## Which value of the biaxial strain in the (001) plane brings ZrAl2O5 (Cmcm) to the wanted minimum direct gap

My goal was a minimum direct gap of 5.281 eV for ZrAl2O5 (Cmcm), within 0.010 eV, by adjusting the biaxial strain in the (001) plane. I did the calculations in the unnamed code at the r2SCAN level. I can't choose the setting freely. The runs can be done at 0, +1, +2 and +3 % and at no other values.

I began with 0 %, which gave 5.489 eV. The value from my first run was too high, and that run had used the last setting available in that direction. That left one side only, so I tried +1 % and got 5.447 eV. Still not far enough, so I pushed on to +2 %, which gave 5.387 eV. Following a straight line through the last two results, I expected the target near +3.8 %. So I tried +3 %, the nearest setting, and got 5.281 eV. That falls within the tolerance, so I did not need further runs. It took four runs in all.

I have put all of these runs in a table below, in the order they were done.

```
strain (%)	minimum direct gap (eV)
0	5.489
1	5.447
2	5.387
3	5.281
```